This search covers 10 crystals of two elements. The target volume per atom is 19.051 Å³, with a tolerance of 0.500 Å³. One candidate at a time is calculated with PBE+SOC, using SIESTA 5.4.2.

The following table gives one known value per candidate, the mean atomic mass.

| candidate | structure | mean atomic mass (u) |
|---|---|---|
| GaP | R-3m | 50.35 |
| ZnO | wurtzite | 40.69 |
| ScSe | rock salt | 61.96 |
| Sn7C | Amm2 | 105.37 |
| BaO | rock salt | 76.66 |
| KI | rock salt | 83.00 |
| Ag2O | Pn-3m | 77.25 |
| BeTe | wurtzite | 68.31 |
| MgAg | CsCl type | 66.09 |
| Na2F | CdI2 type | 21.66 |

We use a rule from earlier results for crystals of two elements. In these crystals, the volume per atom mostly rises with the mean atomic mass. So a higher mean atomic mass points to a larger volume per atom.

First, BeTe is calculated. Its volume per atom is 22.519 Å³. Since the result is too high, the next candidate has a lower mean atomic mass. It is MgAg, whose mean atomic mass is 66.09 u. The calculation gives 18.704 Å³. With 18.704 Å³, MgAg lies within the tolerance. The search ends after two runs.